The task: find the biaxial strain in the (001) plane that gives NiPdRh4S8 (F-43m) a density of 5.74 g/cm³, within 0.01 g/cm³. We calculate with PET-OMat-S in UPET. We restrict the search to the settings we can compute, which are -2.4, -1.2, 0, +1.2 and +2.4 %.

At +1.2 % the calculation gives 5.77 g/cm³.

Our current result is too high. Because stretching a crystal usually lowers its density, we choose +2.4 % next. That run gives 5.73 g/cm³.

This lies within the tolerance of the target, so the search ends.

An interpolation gives about +2.10 % for exactly 5.74 g/cm³.